This entry searches 8 single layers that contain carbon for one whose ionisation energy is 4.80 eV to within 0.10 eV. Candidates are calculated one after another with PBE+D3(BJ), using VASP 6.6.1. Earlier calculations give the mean nearest-neighbour distance of each candidate, as listed in the table below.

```
candidate  mean nearest-neighbour distance (Å)
Ti2CO2                                  1.8779
GeC                                     1.8803
MnC2O6                                  1.3605
SnC                                     2.0766
Ge3SnC4                                 1.9049
GeSnC2                                  1.9267
Ge2CO2                                  1.8474
GeSn3C4                                 1.9745
```

The choice is guided by earlier results for single layers that contain carbon, in which the ionisation energy mostly falls as the mean nearest-neighbour distance rises. The search opens with GeSn3C4, for which the result is 4.59 eV. The value is too low, which points to a smaller mean nearest-neighbour distance. The next choice, GeSnC2 at 1.9267 Å, yields 4.66 eV. A straight line through the last two results puts the target at a mean nearest-neighbour distance of about 1.8311 Å. Of the candidates left, Ge2CO2 comes nearest, at 1.8474 Å, and gives 7.55 eV. Following a straight line through the last two results, the target should lie at a mean nearest-neighbour distance of about 1.9229 Å. The nearest candidate still available is Ge3SnC4, with 1.9049 Å, and it gives 4.74 eV. With this the result falls inside the tolerance, which identifies the crystal that was looked for.